### Searching among crystals that contain tin for a chosen maximum zone-centre phonon frequency without LO shift

We want to find, among 12 crystals that contain tin, one whose maximum zone-centre phonon frequency without LO shift is 380.9 cm⁻¹ to within 10.0 cm⁻¹. Each candidate is calculated in turn with r2SCAN in VASP 6.6.1. The table below lists the bulk modulus of each candidate, taken from earlier calculations.

| candidate | structure | bulk modulus (GPa) |
|---|---|---|
| Sn5C3 | P-43m | 90.13 |
| Mg4GeSn | P4/mmm | 51.13 |
| SnO2 | Pbcn | 199.93 |
| GeSn | zinc blende | 55.50 |
| Cs2SnI6 | Fm-3m | 10.16 |
| KSnPBr2 | P-6m2 | 31.07 |
| Si3Sn | Fmm2 | 72.14 |
| Si2GeSn | P-4m2 | 73.15 |
| SnO2 | fluorite | 226.05 |
| Si5Sn3 | P-43m | 70.70 |
| HfNiSn | half-Heusler | 139.13 |
| SiSn | wurtzite | 63.56 |

The choice is guided by a trend seen in earlier results for crystals that contain tin: a higher bulk modulus mostly comes with a higher maximum zone-centre phonon frequency without LO shift. The first candidate is Mg4GeSn, and its maximum zone-centre phonon frequency without LO shift comes out as 319.4 cm⁻¹. This is too low, so we turn to a crystal with a higher bulk modulus: Si2GeSn, with 73.15 GPa. It gives 381.9 cm⁻¹. That settles the search: this crystal is the one that was looked for.